# Uniaxial stress of Ag (R-3m) as a function of strain along [1-100] under uniaxial stress

The task is to find the strain along [1-100] under uniaxial stress at which Ag (R-3m) has a uniaxial stress of 1.55 GPa, within 0.30 GPa. The runs use PET-OMAD-S in UPET. The calculations can be done at -3, -1.5, +1.5 and +3 % and at no other setting.

The search begins at +3 %, with a result of 2.50 GPa. Because more stretching needs more tensile stress and the current value is too high, the next setting to try is +1.5 %. This yields 1.50 GPa. The result is close enough to the target 1.55 GPa. No further run is needed. By interpolation, the value would be exactly 1.55 GPa at about +1.58 %.